At which biaxial strain in the (001) plane does the mean nearest-neighbour distance of TaNb5Al4Mo6 (C2) reach 2.6175 Å, give or take 0.0010 Å? Calculations with PBE in VASP 6.6.1 can answer that. Only -2.4, -1.2, 0, +1.2 and +2.4 % are available as settings for the runs.

The first run, at 0 %, gives 2.6052 Å.

With the current value too low, we can use a simple physical fact. Stretching a crystal usually moves its atoms apart. Following this, the search moves to +1.2 % and obtains 2.6145 Å.

The result moved toward the target without reaching it. A run further on, at +2.4 %, gives 2.6174 Å.

With this result inside the tolerance, the search is complete after three runs.